At which biaxial strain in the (100) plane does the volume per atom of Hf2TiCrN4 (P2/m) reach 10.646 Å³, within 0.030 Å³? Calculations with PBE in VASP 6.6.1 answer this. The calculations are limited to -1.5, 0, +1.5 and +3 %.

At 0 %, the starting value is 10.450 Å³.

+3 % is run next, because the value is too low and stretching a crystal usually gives it more volume. It gives 10.864 Å³.

A straight line through the last two runs reaches the target near +1.4 %. The nearest available setting, +1.5 %, gives 10.653 Å³.

That matches 10.646 Å³ within tolerance, so the search stops here, after three runs.

The table lists every run above in order.

| strain (%) | volume per atom (Å³) |
|---|---|
| 0 | 10.450 |
| 3 | 10.864 |
| 1.5 | 10.653 |